# Adjusting the strain along [0001] under uniaxial stress to bring NiO (R-3m) to a target density

At what strain along [0001] under uniaxial stress does the density of NiO (R-3m) reach 7.073 g/cm³, within 0.004 g/cm³? To be settled by PBEsol calculations in VASP. Calculations are limited to the settings -2.4, -1.2, 0, +1.2 and +2.4 %.

At 0 % the result is 7.093 g/cm³.

As the value is too high and stretching a crystal usually lowers its density, the search moves to +1.2 %. This gives 7.072 g/cm³.

This is close enough to 7.073 g/cm³, so the search ends here, after two runs.